The ionisation energy across films with (110) faces and the search for a target value

The question: which of 10 films with (110) faces has an ionisation energy of 6.85 eV, within 0.20 eV? The ionisation energy is calculated with HSE06@PBE in GPAW 26.7.0, one candidate at a time. Structure relaxation was done separately, with LDA.

For each candidate, earlier calculations provide the band gap. These values are collected below.

| candidate | crystal structure | film | band gap (eV) |
|---|---|---|---|
| Mg3Cd2O5(110) | – | 8 Å, Cd at the surface | 2.364 |
| Ga2SbAs(110) | – | 9 Å, As at the surface | 1.134 |
| AgInTe2(110) | I-42d | 4.5 Å | 2.286 |
| Si2N2O(110) | – | 14 Å, N at the surface | 5.284 |
| In3SbP2(110) | – | 12 Å, Sb at the surface | 0.910 |
| Ta2O5(110) | Cmmm | 7.3 Å | 4.674 |
| In2Si2O7(110) | C2/m | 5.1 Å | 4.134 |
| NbBO4(110) | I4_1/amd | 6.5 Å | 4.844 |
| CdF2(110) | fluorite | 7.5 Å | 5.204 |
| MgO(110) | zinc blende | 8.0 Å | 4.488 |

For films with (110) faces, band gap and ionisation energy tend to rise together. A larger band gap mostly means a higher ionisation energy. This trend steers the search. Starting with Ta2O5(110), we obtain 7.79 eV. Too high. The next choice is MgO(110), whose band gap is smaller, at 4.488 eV. Its result is 6.79 eV. This crystal is the one sought. The search took two runs.